Which strain along [001] under uniaxial stress gives NbWAs2P2 (Cm) a volume per atom of 16.23 Å³, within 0.02 Å³? Runs with PBEsol in GPAW settle it. Runs can be done only at -3, -1.5, 0, +1.5 and +3 %.

Starting point: −3 %, giving 16.06 Å³.

So far the result is too low, and stretching a crystal usually gives it more volume. The search therefore moves to 0 % and obtains 16.22 Å³. The result is close enough to 16.23 Å³, and the search ends here.